Finding a wanted volume per atom among crystals that contain platinum

Find one of 9 crystals that contain platinum whose volume per atom is 24.846 Å³, within 0.200 Å³. You compute the candidates one after another using SevenNet-l3i5 in SevenNet 0.13.0.

The table below lists the mean atomic mass of every candidate, which is already known.

```json
[
  {"candidate": "Ga2Pt", "structure": "P4/mmm", "mean atomic mass (u)": 111.51},
  {"candidate": "CoNiPt", "structure": "P3m1", "mean atomic mass (u)": 104.24},
  {"candidate": "CdPtPb", "structure": "P-42m", "mean atomic mass (u)": 171.56},
  {"candidate": "Ni5Pt", "structure": "C2/m", "mean atomic mass (u)": 81.42},
  {"candidate": "Pt4SiGe3", "structure": "Pm", "mean atomic mass (u)": 128.29},
  {"candidate": "ZnCd2Pt", "structure": "P4/mmm", "mean atomic mass (u)": 121.32},
  {"candidate": "Fe3Co2Pt", "structure": "Cmmm", "mean atomic mass (u)": 80.08},
  {"candidate": "FeCo3Pt3Mo", "structure": "Pmm2", "mean atomic mass (u)": 114.23},
  {"candidate": "Cu4AgPt", "structure": "Pm", "mean atomic mass (u)": 92.86}
]
```

Earlier results for crystals that contain platinum show that a higher mean atomic mass mostly goes with a larger volume per atom. We use this to choose the next candidate.

For CoNiPt, the first candidate, you obtain 13.041 Å³.

That is too low, so the next candidate has a higher mean atomic mass: CdPtPb, with 171.56 u. It gives 24.712 Å³.

That matches the target of 24.846 Å³, and the search ends after two runs.